Effect of biaxial strain in its plane on the electron affinity of GaSe (single layer)

At what biaxial strain in its plane does the electron affinity of GaSe (single layer) come to 3.28 eV, within 0.03 eV? Calculations with revPBE in PySCF 2.15.1 answer this. Structures had previously been relaxed with PBEsol. Values exist only at -2, -1, 0, +1 and +2 %, with no intermediate settings.

The search starts at 0 %, with 3.45 eV. The result exceeds the target, and a single run fixes no direction, so a trial at −2 % is made, giving 3.19 eV. A straight line through the last two runs reaches the target at about −1.3 %, and the nearest available setting, −1 %, gives 3.26 eV. This meets the target within the tolerance and concludes the search.